The question here is which pressure gives Rb2HgF4 (I4/mmm) a mean nearest-neighbour distance of 2.3553 Å, within 0.0010 Å. I calculated it with AM05 in SIESTA. Runs are possible at 0, 0.5, 1, 1.5 and 2 GPa and at no other settings.

First run: 0 GPa, result 2.3750 Å. The result so far is too high. Since pressure usually brings the atoms closer together, I moved to 1 GPa, which gives 2.3611 Å. A straight line through the last two runs reaches the target at about 1.42 GPa. The nearest setting available is 1.5 GPa, which gives 2.3548 Å. This meets the target of 2.3553 Å within the tolerance, and I stopped after three runs.